Strain along [100] under uniaxial stress as a means of setting the minimum direct gap of TiSi2O6 (C222)

This page records a search for the strain along [100] under uniaxial stress that brings the minimum direct gap of TiSi2O6 (C222) to 4.188 eV (tolerance 0.006 eV), using PBEsol as implemented in SIESTA. Only the following settings can be computed: -2, -1, 0, +1 and +2 %.

The search begins at 0 %, where the result is 4.228 eV. The result lies too high, and one run alone does not indicate the direction of change. A second calculation at −2 % yields 4.168 eV. The last two runs, joined by a straight line, point to approximately −1.3 %. At −1 %, the closest available setting, the value is 4.200 eV. The results for −2 % and −1 %, which are neighbours among the available settings, lie on opposite sides of 4.188 eV, and neither is within the tolerance. The closest result is that of −1 %, namely 4.200 eV. Drawing a straight line between the two results, the target is met at about −1.4 %.